Out of 12 crystals that contain rubidium, the goal is one with a mean nearest-neighbour distance of 2.6410 Å, within 0.0600 Å. Candidates are calculated one after another with CHGNet 0.3.0 in the chgnet package. The table below gives the known mean atomic mass of each candidate.

| candidate | mean atomic mass (u) |
|---|---|
| Rb3Sb (P6_3/mmc) | 94.54 |
| RbAlO2 (Fd-3m) | 36.11 |
| RbHgF3 (cubic perovskite) | 68.61 |
| RbSmTe2 (R-3m) | 122.76 |
| Rb2Te (antifluorite) | 99.51 |
| Cs3Rb (Fm-3m) | 121.05 |
| Rb2PtC2 (P-3m1) | 78.01 |
| Rb2S (antifluorite) | 67.67 |
| RbGeI3 (cubic perovskite) | 107.76 |
| Rb2SiI5Br (I4mm) | 101.49 |
| RbAu (CsCl type) | 141.22 |
| RbCuCl3 (P6_3/mmc) | 51.07 |

Earlier results for crystals that contain rubidium show that those with a higher mean atomic mass mostly have a larger mean nearest-neighbour distance. That is a useful guide when choosing the next candidate.

1. I started with Rb3Sb, which gives 3.6918 Å.
2. That is too high, so the next candidate should have a lower mean atomic mass: RbCuCl3, with 51.07 u. It gives 2.6638 Å.

So this crystal is the one, found after two runs.